We calculate the mean nearest-neighbour distance of 11 crystals of space group P3m1 that contain selenium one by one with rev-vdW-DF2 in CP2K 2026.2 until one reaches 2.659 Å within 0.010 Å.

We start from the known mean atomic mass of the candidates, listed below.

```
candidate,mean atomic mass (u)
WMoSeS3,76
GeBi3SbSe7,115
GeSeS,61
TiSeS,53
TiPbSe2S2,80
NbMoTe2Se2,100
HfSeS,97
ZrMoTe3Se,108
ZrSeS,67
ZrTiSe2S2,60
ZnCdSe2,84
```

For crystals of space group P3m1 that contain selenium, earlier results link a higher mean atomic mass to a mostly larger mean nearest-neighbour distance, and the search relies on this link.

1. The search starts at GeBi3SbSe7, whose mean nearest-neighbour distance is 2.891 Å.
2. The result is too high. A lower mean atomic mass points to TiPbSe2S2, with 80 u, and the calculation gives 2.634 Å.
3. From a linear estimate through the last two results, the target lies at a mean atomic mass of about 83 u. The closest remaining crystal, ZnCdSe2 (84 u), gives 2.536 Å.
4. The result for ZnCdSe2 goes against the rule of thumb and away from the target, showing that the mean atomic mass does not settle the question alone. To bring the result up, we take a crystal with a higher mean atomic mass, namely NbMoTe2Se2 at 100 u. Its result is 2.657 Å.

The result for NbMoTe2Se2, 2.657 Å, satisfies the target of 2.659 Å, so the search stops after four runs.